Among 10 crystals of space group P-62m, we search for one whose mean nearest-neighbour distance is 2.214 Å within 0.030 Å. The candidates are calculated one by one with PBEsol, using VASP.

The mean atomic mass is known beforehand for all candidates and is given in the following table.

```
candidate,mean atomic mass (u)
Ni2Si,48.49
AlAg5,94.39
AlAu5,168.64
Ta2VN3,75.81
AlCu5,57.45
Ca3Hg3As2P,100.31
Ni6Si2B,46.57
ZrRuAs,89.07
Cs6Y2ScAs3Se3,98.79
Hf6Ga2Mo,145.15
```

For crystals of space group P-62m, earlier calculations show that the mean nearest-neighbour distance is mostly larger where the mean atomic mass is higher. We made use of this trend when choosing candidates.

Our first candidate, ZrRuAs, gives a mean nearest-neighbour distance of 2.594 Å.

To bring the value down, we take Ni6Si2B, which has a lower mean atomic mass (46.57 u). This gives 2.212 Å.

That matches the target of 2.214 Å, and the search stops after two runs.